Out of 9 crystals of space group P4/mmm, the goal is one with a basal-plane phonon-limited resistivity at 300 K of 13.72 μΩ cm, within 0.50 μΩ cm. Candidates are calculated one after another with PBEsol in the unnamed code. Here are the Drude plasma energies of the candidates, taken from calculations done before:

| candidate | Drude plasma energy (eV) |
|---|---|
| TaVW2 | 7.82 |
| WMo2 | 7.95 |
| TaMo | 6.88 |
| NiAgIr2 | 6.75 |
| TiTaC2 | 6.29 |
| Pt3Ir | 7.27 |
| HfTiCO | 6.46 |
| Ti3Rh2Mo | 3.75 |
| NbMo5 | 7.80 |

Earlier results for crystals of space group P4/mmm show that those with a higher Drude plasma energy mostly have a lower basal-plane phonon-limited resistivity at 300 K. That is a useful guide when choosing the next candidate. I started with Ti3Rh2Mo, which gives 25.22 μΩ cm. To bring the value down, the next candidate needs a higher Drude plasma energy. That is TiTaC2, with 6.29 eV, which gives 13.86 μΩ cm. So this crystal is the one, found after two runs.